The effective electron mass of crystals of space group Cm and the search for a target value

The task here is to find, among 8 crystals of space group Cm, a crystal whose effective electron mass is 0.18 mₑ within 0.02 mₑ. Each candidate is calculated in turn with r2SCAN+rVV10 in the unnamed code. The crystal structures used here had been relaxed beforehand with PBEsol. The following table gives the minimum direct gap for each candidate. All values come from earlier calculations.

<table>
<tr><th>candidate</th><th>minimum direct gap (eV)</th></tr>
<tr><td>CdPbTe2</td><td>1.4</td></tr>
<tr><td>Si3Ge6Sn</td><td>0.7</td></tr>
<tr><td>Sc2Pb2Te5</td><td>1.2</td></tr>
<tr><td>TaNbAl2O8</td><td>4.4</td></tr>
<tr><td>TaAl2SbO8</td><td>3.8</td></tr>
<tr><td>Sc3Ga2InN6</td><td>1.9</td></tr>
<tr><td>ZnHgPb2S4</td><td>1.2</td></tr>
<tr><td>Mg2ZnHgS4</td><td>1.8</td></tr>
</table>

We know from earlier results that, within crystals of space group Cm, a larger minimum direct gap usually comes with a larger effective electron mass, and we let this guide the choice.

Starting with Mg2ZnHgS4, we obtain an effective electron mass of 0.41 mₑ. The result lies above the target, and we therefore turn to a crystal with a smaller minimum direct gap: Sc2Pb2Te5, whose minimum direct gap is 1.2 eV. It gives 0.70 mₑ. Contrary to the rule of thumb, Sc2Pb2Te5 takes us further from the target. The minimum direct gap evidently does not decide the matter alone, and we continue. We are above the target, so a crystal with a smaller minimum direct gap comes next. For Si3Ge6Sn, with 0.7 eV, the value is 0.19 mₑ. This value lies within the tolerance of the target, so this crystal is the one we were looking for.